# The pressure required for a target density in SrCaTi2O6 (P4/mmm)

We sought the pressure at which the density of SrCaTi2O6 (P4/mmm) reaches 4.488 g/cm³ within 0.007 g/cm³, using SevenNet-0 calculations in SevenNet. Calculations are available only at the following settings: 0, 1.5, 3 and 6 GPa.

We began at 6 GPa, which yields 4.560 g/cm³. Because pressure raises the density, a value that is too high indicates on which side the target lies. The next run was therefore made at 3 GPa and yielded 4.489 g/cm³. The result is within the tolerance, so no further runs were required.